The task is to find the pressure that brings the minimum direct gap of MgZn3O4 (Cm) to 1.343 eV within 0.005 eV. I use PBEsol in GPAW 26.7.0 for each run. Runs are only possible at 0, 2.5, 5 and 7.5 GPa.

I start at 0 GPa, which gives 1.240 eV. I began with the setting at the end of the range. The value there is too low, so the remaining candidates all lie on one side, and I continue with 2.5 GPa, which gives 1.276 eV. From the last two points, a straight line gives roughly 7.2 GPa. The closest setting I can use is 7.5 GPa, and it gives 1.342 eV. I am now within the tolerance of the target and stop after three runs.